### How the strain along [0001] under uniaxial stress can be chosen to give Co2NiSi6 (P-3m1) a set density

We now ask at which strain along [0001] under uniaxial stress the density of Co2NiSi6 (P-3m1) reaches 4.955 g/cm³, to within 0.006 g/cm³, and we answer this with calculations using PBE in VASP 6.6.1. The only settings at which we can run the calculation are -2.4, -1.2, 0, +1.2 and +2.4 %.

Our first run is made at -2.4 % and returns 4.982 g/cm³.

We know that stretching a crystal usually lowers its density. With the current value too high, this points us toward -1.2 %, and the run there gives 4.954 g/cm³.

That falls within the tolerance, so no further runs are needed, and the search is complete after two runs.